At which share of W replaced by Mo does the maximum zone-centre vibration frequency of WO3 (P6/mmm) come to 896.55 cm⁻¹, within a tolerance of 9.00 cm⁻¹? This is established through calculations with PBE using SIESTA. Calculations can be performed only at the following settings: 0, 33.3, 66.7 and 100 %.

An initial calculation at 100 % yields 867.47 cm⁻¹. Because the initial run employed an extreme setting and its result fell short of the target, the search can continue in one direction only. The setting 66.7 % is taken next and yields 912.54 cm⁻¹. The target of 896.55 cm⁻¹ is bracketed by the results for 66.7 % and 100 %, which are neighbours among the available settings, and neither is within the tolerance. The setting 66.7 % comes nearest, with 912.54 cm⁻¹, and a straight-line interpolation suggests that the target corresponds to about 79 %.